Aim: find the thickness of a film with (110) faces at which the minimum direct gap of ZnS (zinc blende) reaches 2.469 eV, within 0.001 eV. Calculations with PBEsol in Quantum ESPRESSO answer this. Runs are possible only at 3.8, 5.7, 7.6 and 9.5 Å.

The first run, at 9.5 Å, gives 2.387 eV. Run 1 was at an end of the available range. The value was too low. The search continues on the one remaining side. Setting 7.6 Å gives 2.466 eV. The value moved toward the target but did not reach it. So the run at 3.8 Å goes further. It gives 2.831 eV. The target lies between the results at 3.8 Å and 7.6 Å. The next run is at 5.7 Å, between them. It gives 2.469 eV. The result is close enough to the target. No further run is needed.